At which share of Te replaced by Se does the density of Bi2Sb2Te3S3 (Cm) reach 6.670 g/cm³, within 0.020 g/cm³? We answer this with PBE+D3(BJ) calculations in VASP. The accessible settings are restricted to 0, 33.3, 66.7 and 100 %.

A first calculation at 33.3 % yields 6.710 g/cm³.

A second point is needed, as the value is too high and its trend unknown. At 0 %, it is 6.785 g/cm³.

From a straight line through the last two points, the target lies near 51 %. The run at 66.7 %, closest to it, yields 6.598 g/cm³.

Between the adjacent settings 33.3 % and 66.7 %, the result crosses the target of 6.670 g/cm³ without either falling within tolerance. 33.3 % is closest, with 6.710 g/cm³. Linear interpolation gives about 45 %.

Runs are summarized below in the sequence in which they were carried out.

| share replaced (%) | density (g/cm³) |
|---|---|
| 33.3 | 6.710 |
| 0 | 6.785 |
| 66.7 | 6.598 |